**A screen of crystals of space group P-6m2 for a chosen elastic constant C44**

Among 13 crystals of space group P-6m2, we looked for one with an elastic constant C44 of 230.6 GPa, within 9.0 GPa. The elastic constant C44 was calculated with PBE in SIESTA 5.4.2, candidate by candidate. Each candidate had a mean nearest-neighbour distance from previous calculations. These values are listed below.

```
candidate,mean nearest-neighbour distance (Å)
Ti4P2IBr,2.59
TaVN2,2.14
Ba2Ag2SeC,2.78
Ni2CuSn,2.44
Li6SeC,2.21
TaNbN2,2.24
LaPtSb,2.92
Ti2PI,2.62
Y2MgTe4,2.89
TiMoSi2,2.59
HfMoN2,2.21
Tl3Br2Cl,3.34
CaZnO2,2.19
```

Among crystals of space group P-6m2, a larger mean nearest-neighbour distance had mostly gone with a lower elastic constant C44 in earlier results. We used this to choose.

TiMoSi2 was calculated first. The elastic constant C44 was 132.4 GPa. This was too low. We picked CaZnO2, with a smaller mean nearest-neighbour distance of 2.19 Å. The result was 67.3 GPa. CaZnO2 moved the result away from the target, contrary to the rule. Other things besides mean nearest-neighbour distance mattered. The search went on. Since the result lies below the target, the next candidate has a smaller mean nearest-neighbour distance. It is TaVN2, at 2.14 Å, and it gives 226.6 GPa. That result lay within the tolerance. This was the crystal looked for, found after three runs.